For HfSe2 (CdI2 type), the biaxial strain in the (0001) plane is sought at which the mean nearest-neighbour distance comes to 2.6157 Å, with a tolerance of 0.0009 Å. Each run is an LDA calculation in SIESTA. Calculations are available only at -3, -2, -1 and 0 %.

Beginning at 0 %, the calculation returns 2.6347 Å. So far the value is too high. It is known that stretching a crystal usually moves its atoms apart. The next run accordingly used -1 % and obtained 2.6280 Å. A straight line through the previous two results crosses the target at about -2.8 %. Taking the nearest available setting, -3 %, yields 2.6158 Å. The result is close enough to 2.6157 Å to lie within the tolerance, so the search stops here.